This section searches 9 crystals of two elements for a maximum zone-centre phonon frequency without LO shift of 293.47 cm⁻¹ within 6.00 cm⁻¹. Each candidate is calculated in turn with PBE+D3(BJ) in GPAW 26.7.0.

Earlier calculations give the mean nearest-neighbour distance of each candidate, as the following table lists.

```
candidate	mean nearest-neighbour distance (Å)
ZrSe2 (CdI2 type)	2.6815
WAs2 (I4/mmm)	2.6564
Al2Cu (antifluorite)	2.4752
WGe2 (I4/mmm)	2.6817
SnP (rock salt)	2.7564
CuI (wurtzite)	2.5941
GaAs (zinc blende)	2.4689
MoS2 (P6_3/mmc)	2.3993
CuSe3 (P4/mmm)	2.4159
```

Among crystals of two elements, a larger mean nearest-neighbour distance mostly goes with a lower maximum zone-centre phonon frequency without LO shift, according to earlier results. The search uses this to pick the next candidate.

We begin with WAs2, which gives 210.34 cm⁻¹. This is too low, so we turn to a crystal with a smaller mean nearest-neighbour distance: CuI, with 2.5941 Å, which gives 155.86 cm⁻¹. The result for CuI moves away from the target, against the rule of thumb, so the mean nearest-neighbour distance does not decide the matter on its own. To bring the result up, we take a crystal with a smaller mean nearest-neighbour distance, namely MoS2 at 2.3993 Å. Its result is 470.38 cm⁻¹. The last two results, joined by a straight line, point to a mean nearest-neighbour distance of about 2.5089 Å. Among the candidates left, Al2Cu with 2.4752 Å is nearest, and its result is 293.87 cm⁻¹. This crystal meets the target of 293.47 cm⁻¹, and the search stops.